At which biaxial strain in the (001) plane does the density of Fe7NiPt8 (Cmmm) come to 15.4 g/cm³, within 0.1 g/cm³? We answer this with MACE-MPA-0 calculations in MACE 0.3.16. The available settings are -3, -2, -1 and 0 %. No others can be used.

At -2 %, the first run yields 15.2 g/cm³.

The value so far is too low. We know that stretching a crystal usually lowers its density. The next setting is therefore -3 %. It gives 15.4 g/cm³. This is within the tolerance. The search ends.